Using r2SCAN in the unnamed code, the Fermi velocity of HfN (rock salt) is calculated at several values of the pressure until it comes to 11.22 ×10⁵ m/s, within 0.01 ×10⁵ m/s. Possible runs are restricted to the settings 0, 1.5, 3 and 4.5 GPa.

A first calculation at 1.5 GPa gives 11.11 ×10⁵ m/s. This is too low, and one run does not show which way to go, so a second run is made at 0 GPa. It gives 11.06 ×10⁵ m/s.

The linear estimate from the last two runs is about 4.8 GPa. The nearest setting that can be used is 4.5 GPa. It gives 11.22 ×10⁵ m/s. That is close enough to the target 11.22 ×10⁵ m/s, and the search ends after three runs.